Among 13 crystals that contain selenium, one with a band gap of 2.146 eV to within 0.100 eV is sought. Candidates are calculated one after another, using r2SCAN in VASP.

The candidates and their formation energy, known from earlier calculations, are as follows.

| candidate | formation energy (eV/atom) |
|---|---|
| Ga2TeSe2 (I4_1md) | -0.619 |
| Zn3Cd3Te4SeS (P1) | -0.604 |
| Na2TaNbSe6 (R3) | -0.891 |
| AlInSe3 (R-3) | -0.781 |
| Ca2Mg4Se3S3 (P2/m) | -1.799 |
| Pd4Bi4Te3Se (R3) | -0.358 |
| Zn5Te2Se2S (Imm2) | -0.725 |
| Zn5SeS4 (Cm) | -0.951 |
| Pb5SeS4 (C2/m) | -0.675 |
| Zn2SeS (Pm) | -0.903 |
| ZnHgSe2 (P-4m2) | -0.524 |
| PbSe2 (rutile) | 0.031 |
| Na2Se (antifluorite) | -1.274 |

Earlier results for crystals that contain selenium show that those with a higher formation energy mostly have a smaller band gap. This guides the choice of candidates.

The search begins with ZnHgSe2, which gives 0.275 eV.

The result is too low. The next candidate therefore has a lower formation energy: Na2Se, at -1.274 eV/atom, which gives 2.689 eV.

From the last two results, a linear estimate locates the target at a formation energy of about -1.105 eV/atom. Zn5SeS4, at -0.951 eV/atom, is the closest candidate left and gives 2.439 eV.

A linear estimate from the last two results puts the target near a formation energy of -0.572 eV/atom. The nearest remaining candidate is Zn3Cd3Te4SeS (-0.604 eV/atom), which yields 0.744 eV.

A straight line through the last two results places the target at a formation energy of about -0.891 eV/atom. Of the remaining candidates, Na2TaNbSe6 comes closest, at -0.891 eV/atom, and gives 0.882 eV.

This is below the target, so a crystal with a lower formation energy is taken next: Zn2SeS, with a formation energy of -0.903 eV/atom. It gives 2.098 eV.

With this result the target of 2.146 eV is met within the tolerance, and the search among the crystals ends here.